## Biaxial strain in the (100) plane needed for a given density in AgSbS2 (C2/c)

Runs with PET-OMat-S in UPET are used to find the biaxial strain in the (100) plane at which AgSbS2 (C2/c) reaches a density of 4.827 g/cm³. A deviation of up to 0.010 g/cm³ is accepted. Runs are possible only at -2.4, -1.2, 0, +1.2 and +2.4 %.

A run at 0 % comes first. It gives 4.968 g/cm³. So far the result is too high. Since stretching a crystal usually lowers its density, the next run uses +1.2 %. The result is 4.900 g/cm³. Drawing a straight line through the last two results gives about +2.5 %. The nearest setting we can use is +2.4 %. There the value is 4.833 g/cm³. The result lies within the tolerance. No further runs are needed.